Adjusting volume per atom to set the pressure of Cu (Pm-3m)

This search determines the volume per atom that brings the pressure of Cu (Pm-3m) to 0.2 GPa, within 1.0 GPa. Calculations use revPBE and are performed in the unnamed code. Runs are available only at the following settings: 12.627, 13.201, 14.349 and 15.497 Å³.

First run: setting 13.201 Å³, result 9.4 GPa. The current result is too high. It is known that a smaller volume means a higher pressure. Accordingly, 15.497 Å³ is chosen next. Result: -5.9 GPa. A straight line through the two most recent results crosses the target at approximately 14.58 Å³. Calculated at 14.349 Å³: 0.0 GPa. This is within the tolerance, and the search ends.